Among 15 crystals of space group P4/mmm, a crystal is sought whose linear thermal expansion coefficient at 300 K equals 21.3 ×10⁻⁶/K to within 0.7 ×10⁻⁶/K. Candidates are calculated one after the other with PBEsol in Quantum ESPRESSO. For each candidate, the Debye temperature has been obtained in earlier calculations. These values are as follows.

| candidate | elastic Debye temperature (K) |
|---|---|
| Ba2TeSe | 192.6 |
| NbRh | 392.2 |
| Sc2CuRu | 388.2 |
| Ca2TeS | 320.5 |
| TiGa | 457.1 |
| NiCu2Hg | 311.6 |
| HfTiN2 | 646.8 |
| Hf3TiN4 | 563.2 |
| TaNbMo2 | 367.3 |
| Y2SeS | 323.1 |
| Ti2CN | 981.0 |
| K2NiCl4 | 212.1 |
| La2PTe | 268.1 |
| CaPb | 181.3 |
| ZrHfGe2 | 297.9 |

Earlier results for crystals of space group P4/mmm show that those with a higher Debye temperature mostly have a smaller linear thermal expansion coefficient at 300 K. This guides the choice of candidates.

A first calculation for HfTiN2 yields 6.5 ×10⁻⁶/K. Since the value is too low, a candidate with a lower Debye temperature follows, namely Y2SeS with 323.1 K. The calculation gives 12.4 ×10⁻⁶/K. This is too low, so a crystal with a lower Debye temperature is taken next: CaPb, whose Debye temperature is 181.3 K. It gives 23.9 ×10⁻⁶/K. A straight line through the last two results puts the target at a Debye temperature of about 213.4 K. Of the remaining candidates, K2NiCl4 comes nearest (212.1 K), and it gives 43.3 ×10⁻⁶/K. The result for K2NiCl4 moved away from the target, contrary to the rule of thumb, so the Debye temperature is evidently not the only factor. The search continues. As the value exceeds the target, the next candidate is chosen with a higher Debye temperature. This is Ca2TeS (320.5 K), which yields 21.3 ×10⁻⁶/K. This candidate meets the target of 21.3 ×10⁻⁶/K: Ca2TeS gives 21.3 ×10⁻⁶/K. The search required five runs.